## The band gap of BaSnO3 (cubic perovskite) as a function of strain along [001] under uniaxial stress: locating a target value

At what strain along [001] under uniaxial stress does the band gap of BaSnO3 (cubic perovskite) reach 1.580 eV, to within 0.007 eV? We answer this with r2SCAN calculations in GPAW 26.7.0. Calculations are available only at -1, -0.5, 0, +0.5 and +1 %, so the answer has to be one of these settings.

A first calculation at 0 % yields 1.552 eV. The value is below the target. With only one point we cannot tell the direction, so we try −1 % as well, which gives 1.617 eV. A linear estimate based on the last two results gives about −0.43 %. The closest setting available is −0.5 %, and there the result is 1.584 eV. Since this is within the tolerance of the target value, the search is complete after three runs.